## Finding the pressure at which BaSrZrTiO6 (Pmmm) reaches a target volume per atom

At which pressure does the volume per atom of BaSrZrTiO6 (Pmmm) reach 13.27 Å³, within 0.03 Å³? We answer this with PET-OMat-S calculations in UPET. The available runs cover 0, 2, 4, 6 and 8 GPa, and no other settings.

At 0 GPa, the first calculation gives 13.77 Å³. So far the value is too high. Since pressure lowers the volume per atom, the next run uses 4 GPa, which gives 13.43 Å³. Drawing a straight line through the last two results, we expect the target at about 5.9 GPa. We run at the closest available setting, 6 GPa, and get 13.28 Å³. This is within the tolerance, so the search ends here.